The search covers 13 crystals of three elements, of which one with a volume per atom of 25.8 Å³, to within 0.8 Å³, is required. Each candidate is calculated individually with MACE-MPA-0+D3(BJ) in MACE 0.3.16.

The following table lists the candidates together with their known mean atomic mass.

| candidate | structure | mean atomic mass (u) |
|---|---|---|
| GaAl3N4 | Pm-3m | 26 |
| MgSiO3 | Cmcm | 20 |
| ZrSn4Se10 | P-3m1 | 90 |
| Mg3Cd2O5 | Immm | 38 |
| Hf3Se2S4 | Cm | 91 |
| Sr3SeO2 | P-3m1 | 62 |
| K2SiF6 | Fm-3m | 24 |
| MgZn3O4 | Amm2 | 36 |
| MnBi2Te4 | R-3m | 140 |
| SbSeBr | Pnma | 94 |
| CdSnO2 | P4mm | 66 |
| YbMg2Sb2 | P-3m1 | 93 |
| MgAl2C2 | P-3m1 | 20 |

The choice is guided by a trend in earlier results for crystals of three elements: those with a higher mean atomic mass mostly show a larger volume per atom.

The first candidate is Sr3SeO2, for which the volume per atom comes out as 21.1 Å³. To raise the result, the search moves to a higher mean atomic mass, selecting ZrSn4Se10 (90 u). The value obtained is 25.5 Å³. With this value, the crystal meets the target of 25.8 Å³ and the search is complete after two runs.